Which of 8 crystals that contain tantalum has a band gap of 3.30 eV, within 0.10 eV? To answer this, WC calculations are run in GPAW on one candidate after another. The crystal structures were not relaxed with the method used for the properties but, in a preceding step, with PBEsol. For all candidates the mean atomic mass is available in advance, as shown below.

```
candidate,structure,mean atomic mass (u)
TaAlO4,Pbcn,45
Ta3NbO10,Amm2,57
HfTaC2,R-3m,96
TaSi5Ge3C3,Pm,48
Ta3ZnGa,Cmmm,136
LuTaO4,I-4m2,70
Ba2TaBiO6,R-3,76
TaPb2AsO6,Pmm2,77
```

For crystals that contain tantalum, it is known from earlier results that the mean atomic mass and the band gap mostly move in opposite directions: those with a higher mean atomic mass tend to have a smaller band gap. This served as a guide in choosing.

1. The first calculation is made for HfTaC2 and gives 0.00 eV.
2. With the result too low, TaSi5Ge3C3 is chosen next for its lower mean atomic mass of 48 u. It gives 0.00 eV.
3. As this is below the target, the next candidate is TaAlO4, whose mean atomic mass of 45 u is lower. Its calculation yields 3.32 eV.

With this result the search is complete: this crystal is the one that was looked for, and it took three runs to find it.